To find the biaxial strain in the (0001) plane at which the volume per atom of Zr2HfNb2N5 (R3m) comes to 11.500 Å³ (within 0.020 Å³), I ran r2SCAN calculations in the unnamed code. Keep in mind that calculations could only be done for -1.6, -0.8, 0, +0.8 and +1.6 %.

I began at -0.8 % and got 11.319 Å³. Given that stretching a crystal usually gives it more volume and that the result is too low, 0 % is next. That run returned 11.416 Å³. Based on a straight line through the previous two runs, about +0.69 % should do it. Running at +0.8 %, the nearest option, gives 11.505 Å³. That is within tolerance of the target, so the search stops here.